## On the pressure required for a given volume per atom of Cd2Sn2TeS3 (Pmmm)

The aim is to find the pressure at which the volume per atom of Cd2Sn2TeS3 (Pmmm) equals 24.1 Å³, within a tolerance of 0.1 Å³. The calculations use SevenNet-l3i5 in SevenNet. The set of settings at which calculations were possible is limited to 0, 1, 2, 3 and 4 GPa.

The first calculation, at 0 GPa, gives 24.5 Å³. Given that the present result is too high, and given that pressure lowers the volume per atom, the appropriate next setting is 1 GPa. It gives 24.1 Å³. This value meets the target of 24.1 Å³ within the tolerance, so no further runs are required.